**Search for a target density among crystals that contain lutetium**

Question: which of the 10 crystals that contain lutetium has a density of 10.64 g/cm³, within 0.20 g/cm³? I calculate the density with PET-OMat-S in UPET, one candidate at a time. I already have the mean atomic mass for each of them:

| candidate | structure | mean atomic mass (u) |
|---|---|---|
| CsLuC2O6 | C2/c | 42.79 |
| LuFePt | Imma | 141.97 |
| Lu2Sc6CN | Fm-3m | 64.57 |
| Lu2TiCoO6 | Fm-3m | 55.27 |
| LaLuS3 | P3m1 | 82.01 |
| RbKLu2S4 | C2/m | 75.34 |
| LuMn2Sb2 | P-3m1 | 105.67 |
| NaLuVO4 | I4mm | 44.70 |
| LuCoNiO4 | R3m | 50.94 |
| Lu2BiN | P4/nmm | 143.23 |

Among crystals that contain lutetium, a higher mean atomic mass has mostly gone with a higher density in earlier results, so I let the mean atomic mass guide my choice.

I begin with LaLuS3 and get 5.54 g/cm³. The result is too low. Next is Lu2BiN, with a mean atomic mass of 143.23 u, which is higher. It gives 10.77 g/cm³. It matches 10.64 g/cm³ within the tolerance, so this is the crystal I wanted.